# Matching a required ionisation energy within a set of films with (100) faces

This search targets an ionisation energy of 6.96 eV (within 0.10 eV) among 13 films with (100) faces. I calculate candidates one by one with HSE06@PBE in GPAW 26.7.0. All structures were relaxed with r2SCAN prior to the calculations reported here.

The table gives the band gap of every candidate, as obtained in earlier calculations.

\begin{tabular}{lrrr}
\hline
candidate & crystal structure & film & band gap (eV) \\
\hline
Zn2CdSeS2(100) & I-4m2 & 9.9 Å & 2.707 \\
Cd2TeSe(100) & Pmn2\_1 & 6.7 Å & 2.170 \\
Ga5As4P(100) & Imm2 & 6.0 Å & 0.885 \\
GeSnO4(100) & I-4m2 & 5.9 Å & 2.958 \\
Pb2SeS(100) & P4/nmm & 4.2 Å & 2.240 \\
SrHBr(100) & P4/nmm & 6.3 Å & 4.738 \\
AlIn2Sb3(100) & I-4m2 & 4.6 Å & 1.614 \\
LiC(100) & Immm & 10.9 Å & 4.636 \\
YClO(100) & P4/nmm & 9.7 Å & 5.728 \\
SiGeO4(100) & Cmmm & 15.2 Å & 4.820 \\
GaInAg2Se4(100) & I-4 & 9.0 Å & 1.476 \\
SiGe2(100) & C2/m & 17.8 Å, H-capped & 1.342 \\
InAlN2(100) & Pna2\_1 & 8.6 Å & 2.075 \\
\hline
\end{tabular}

I guide the selection by a trend seen in earlier results for films with (100) faces: a larger band gap mostly comes with a higher ionisation energy.

The first candidate is SrHBr(100), for which I obtain 6.02 eV. Too low. A crystal with a larger band gap comes next, namely YClO(100) at 5.728 eV, which gives 7.06 eV. I therefore take this crystal as the one I was looking for, since its result meets the target within the tolerance. In total I made two runs.